I tried to identify which of 12 crystals that contain aluminium has a minimum direct gap matching 1.400 eV within 0.080 eV. For this I ran PBEsol calculations in Quantum ESPRESSO, one candidate at a time.

The table below lists the mean atomic mass of each candidate, which was already known.

| candidate | structure | mean atomic mass (u) |
|---|---|---|
| YAl2N3 | Cmc2_1 | 31 |
| AlPb2SbO6 | P4/mmm | 66 |
| CaAl2C2 | P-3m1 | 24 |
| HfAlAu | half-Heusler | 134 |
| Y3AlInN5 | R3m | 48 |
| Y2ScAlN4 | P-42m | 38 |
| AlIn3P4 | P3m1 | 62 |
| YAlN2 | C2 | 36 |
| AlGa2InAs4 | Amm2 | 73 |
| Al2Ga3Sb3As2 | Imm2 | 78 |
| Al3InAs4 | Pm | 62 |
| ScAl2Ga3N6 | P3m1 | 33 |

Among crystals that contain aluminium, a higher mean atomic mass mostly goes with a smaller minimum direct gap, according to earlier results. This helped me decide which candidate to try.

1. The first candidate I calculated was CaAl2C2, and its minimum direct gap came out as 1.844 eV.
2. To bring the result down, I went to YAlN2, which has a higher mean atomic mass (36 u). Its result was 2.150 eV.
3. The result of YAlN2 went against the trend I had assumed, which means the mean atomic mass does not explain everything. I continued with the remaining candidates. Since the result was above the target, I moved to a higher mean atomic mass and tried AlIn3P4 (62 u), which gave 1.030 eV.
4. A linear estimate from the last two results pointed to a mean atomic mass of about 53 u. I picked Y3AlInN5, with 48 u, as the closest remaining crystal and obtained 1.378 eV.

That meets the target of 1.400 eV within the tolerance, so this is the crystal I wanted, found after four runs.